Screening crystals that contain scandium by density

Among 14 crystals that contain scandium, we seek one whose density is 5.2 g/cm³, to within 0.2 g/cm³. Runs in VASP 6.6.1 with PBE give the density candidate by candidate.

The mean atomic mass of every candidate is already known:

| candidate | mean atomic mass (u) |
|---|---|
| ScAs4 (Cmmm) | 68.93 |
| ScHBr2 (P1) | 51.44 |
| Sc2Ga3In2 (P6/mmm) | 75.53 |
| Lu2Sc3N (P-6m2) | 83.14 |
| ScSb2N3 (R-3m) | 55.08 |
| Sc4Hf (Pm-3m) | 71.66 |
| ScAl2N3 (P-62m) | 23.49 |
| Cs3Sc2 (P4/mmm) | 97.73 |
| ScSb2P3 (P6/mmm) | 63.57 |
| ScPdSe (P4/nmm) | 76.78 |
| ScAl3F (P4mm) | 28.98 |
| Rb2ScCdC6N6 (Fm-3m) | 30.28 |
| ScSbSe3 (P-6m2) | 80.73 |
| Sc2GeSe (P4/mmm) | 60.38 |

The choice follows a trend seen in earlier results for crystals that contain scandium. Those with a higher mean atomic mass mostly have a higher density.

We start with ScPdSe. Its density comes out as 6.1 g/cm³. That is too high, so the next candidate has a lower mean atomic mass: ScSb2P3, at 63.57 u. It gives 4.9 g/cm³. The linear estimate from the last two results is a mean atomic mass of about 66.87 u. The nearest remaining candidate is ScAs4, at 68.93 u, which gives 5.3 g/cm³. That is within the tolerance, so this crystal is the one sought. The search stops here.